### Finding the biaxial strain in the (0001) plane that gives MoSeS (P-6m2) a chosen minimum direct gap

We want to know at which biaxial strain in the (0001) plane the minimum direct gap of MoSeS (P-6m2) comes to 1.282 eV, allowing a deviation of 0.020 eV. Calculations with r2SCAN in VASP give the answer. Note the two steps: the structures were relaxed with PBE+D3(BJ), and the properties were calculated afterwards with a different method. Calculations are available at -2.25, -1.5, -0.75 and 0 % and at no other settings.

A first calculation at -0.75 % yields 1.081 eV. The result lies too low. One point alone does not show the trend, so we add a run at -1.5 %, which yields 1.184 eV.

The last two runs define a straight line, which crosses the target at about -2.21 %. At -2.25 %, the nearest available setting, the result is 1.293 eV. Since this is close enough to 1.282 eV, the search is complete.

The following table shows each of the runs described above, in chronological order.

```
strain (%)  minimum direct gap (eV)
-0.75                         1.081
-1.5                          1.184
-2.25                         1.293
```